Calculations with LAK in VASP 6.6.1 were run on one candidate at a time to find which of 13 crystals of space group P4/mmm had a net spin moment per atom of 0.21 μB, within 0.03 μB. Structural relaxation had been done earlier with PBEsol, and those structures were used as input. The following values of density of states near the Fermi level, one per candidate, came from earlier calculations.

| candidate | DOS within 0.2 eV of the Fermi level (states/eV per atom) |
|---|---|
| Ba2CeMoO6 | 0.20 |
| Ni5Pd2Pt | 1.04 |
| ZrCrCN | 0.22 |
| HfCrCN | 0.21 |
| In2CoCu | 0.39 |
| Co2NiRu | 0.76 |
| Na2HfVO4 | 0.22 |
| Ba2TaRuO6 | 0.20 |
| HfVCu2O4 | 0.25 |
| ZnNiPt2 | 0.50 |
| TiCrCN | 0.34 |
| CoNiW2 | 0.75 |
| CoNi6Pt | 0.93 |

Candidates were picked using a trend seen in earlier results for crystals of space group P4/mmm, where those with a higher density of states near the Fermi level mostly showed a larger net spin moment per atom.

For the first candidate, ZnNiPt2, the calculated net spin moment per atom was 0.32 μB. To bring the value down toward the target, In2CoCu was taken next for its lower density of states near the Fermi level of 0.39 states/eV per atom. The result was 0.26 μB. The last two results, joined by a straight line, suggested a density of states near the Fermi level of about 0.30 states/eV per atom. The next run was therefore for TiCrCN, at 0.34 states/eV per atom, and gave 0.57 μB. The result for TiCrCN did not follow the rule of thumb and moved away from the target. Density of states near the Fermi level was evidently not all that mattered, and further candidates were calculated. Being too high, the value called for a crystal with a lower density of states near the Fermi level. Ba2CeMoO6, at 0.20 states/eV per atom, was chosen and gave 0.20 μB. This crystal met the tolerance, and the search ended with it. In total, four runs were made.